This search asks which of 14 crystals of space group P3m1 has a minimum direct gap of 1.237 eV to within 0.100 eV. Candidates are calculated one by one with WC, using ABINIT 10.8.3. Before these calculations, all structures had been relaxed with PBEsol.

Each candidate's mean atomic mass is available in advance, as listed below.

| candidate | mean atomic mass (u) |
|---|---|
| MgCd2S3 | 57.6 |
| Ga3AlN4 | 36.5 |
| LiAgB2H8 | 12.0 |
| ScGa2InO6 | 39.5 |
| YAlO3 | 32.8 |
| Al4Sb3As | 68.5 |
| Mg4TeS3 | 40.1 |
| Zn3TeSeS | 72.5 |
| LaYO3 | 55.2 |
| YScO3 | 36.4 |
| Al3Sb2As | 66.6 |
| GaAlP2 | 39.7 |
| CuAgB2H8 | 16.8 |
| TiSi2C3 | 23.3 |

Among crystals of space group P3m1, a higher mean atomic mass has in earlier results mostly gone with a smaller minimum direct gap, and we use this to pick the next candidate. The first candidate is GaAlP2, and its minimum direct gap comes out as 1.536 eV. Since the value is too high, we move to Mg4TeS3, which has a higher mean atomic mass (40.1 u). The result is 1.186 eV. This is the crystal we were after, which ends the search after two runs.